## Screening crystals of space group Immm by density

Here 10 crystals of space group Immm are searched for a density of 8.9 g/cm³, within 0.4 g/cm³, with one candidate at a time calculated by PET-OMat-S in UPET 0.3.1.

Each candidate's mean atomic mass is known beforehand and appears in the table below.

```
candidate	mean atomic mass (u)
AgAu2	167.3
Ga2Co3Sn2	79.1
Sc2AlN3	26.5
Ta6NbC7	90.2
Sr2CuO3	47.8
SrY2CoO5	44.9
Hf3C2N	95.6
GaIn2S3	65.9
Ta3NbO8	63.6
KNaCr2F8	26.5
```

For crystals of space group Immm, earlier results indicate that the density is mostly higher where the mean atomic mass is higher. The search uses this as a guide.

To begin with, Sc2AlN3 is calculated and yields 4.1 g/cm³. The value falls short, so the choice falls on a higher mean atomic mass: GaIn2S3 (65.9 u) yields 5.0 g/cm³. Next, because the value is too low, comes Hf3C2N, whose mean atomic mass of 95.6 u is higher. Its result is 13.0 g/cm³. On a straight line through the two latest results, the target lies near a mean atomic mass of 80.4 u. Among the remaining candidates, Ga2Co3Sn2 (79.1 u) is closest and yields 8.5 g/cm³. The crystal thus meets the target within the tolerance, and the search ended.